The aim is to find, among 12 films with (11-20) faces, one with a surface energy of 2.1 J/m², within a tolerance of 0.1 J/m². The calculations use MACE-MPA-0 in MACE 0.3.16 and are done one candidate at a time. Earlier calculations provide the mean nearest-neighbour distance for all candidates. They are collected here.

```json
[
  {"candidate": "TeO3(11-20)", "crystal structure": "R-3c", "film": "10.1 Å", "mean nearest-neighbour distance (Å)": 1.917},
  {"candidate": "VB2(11-20)", "crystal structure": "P6/mmm", "film": "7.5 Å", "mean nearest-neighbour distance (Å)": 1.887},
  {"candidate": "ZrHgS3(11-20)", "crystal structure": "R-3c", "film": "6.6 Å", "mean nearest-neighbour distance (Å)": 2.450},
  {"candidate": "ZnCdO2(11-20)", "crystal structure": "R3m", "film": "5.1 Å", "mean nearest-neighbour distance (Å)": 1.983},
  {"candidate": "In2NiCu2Au(11-20)", "crystal structure": "P3m1", "film": "6.6 Å", "mean nearest-neighbour distance (Å)": 2.676},
  {"candidate": "Si6SnPb(11-20)", "crystal structure": "R3m", "film": "8.2 Å", "mean nearest-neighbour distance (Å)": 2.446},
  {"candidate": "ZrWC2(11-20)", "crystal structure": "P-6m2", "film": "9.3 Å", "mean nearest-neighbour distance (Å)": 2.147},
  {"candidate": "Ga2CO(11-20)", "crystal structure": "P3m1", "film": "6.7 Å", "mean nearest-neighbour distance (Å)": 1.926},
  {"candidate": "MoN(11-20)", "crystal structure": "WC type", "film": "7.1 Å", "mean nearest-neighbour distance (Å)": 2.088},
  {"candidate": "Cd2SeS(11-20)", "crystal structure": "R3m", "film": "6.4 Å", "mean nearest-neighbour distance (Å)": 2.553},
  {"candidate": "AlNiCu(11-20)", "crystal structure": "P3m1", "film": "4.0 Å", "mean nearest-neighbour distance (Å)": 2.411},
  {"candidate": "FeCo(11-20)", "crystal structure": "R-3m", "film": "5.1 Å", "mean nearest-neighbour distance (Å)": 2.438}
]
```

Earlier results for films with (11-20) faces show that those with a larger mean nearest-neighbour distance mostly have a lower surface energy. This guides the choice of the next candidate.

1. For the first candidate, Si6SnPb(11-20), the surface energy comes out as 0.6 J/m².
2. Too low. Moving to a smaller mean nearest-neighbour distance, the search takes MoN(11-20), at 2.088 Å, which returns 2.1 J/m².

This is the crystal we were looking for, and the search ends here.